The aim is to find the biaxial strain in the (001) plane that brings the density of CaS (rock salt) to 2.550 g/cm³, to within 0.006 g/cm³. Each run is a calculation with PBE in GPAW 26.7.0. Calculations are available only at -1.5, -0.75, 0, +0.75 and +1.5 %.

At 0 %, the first calculation gives 2.564 g/cm³. The value found up to this point is too high. Stretching a crystal usually lowers its density, so the search moves to +0.75 %, where the result is 2.534 g/cm³. Since 0 % and +0.75 % are neighbouring settings whose results bracket the target of 2.550 g/cm³, and neither is within the tolerance, no setting fits. The best available is 0 %, giving 2.564 g/cm³. Joining the two results by a straight line suggests about +0.35 %.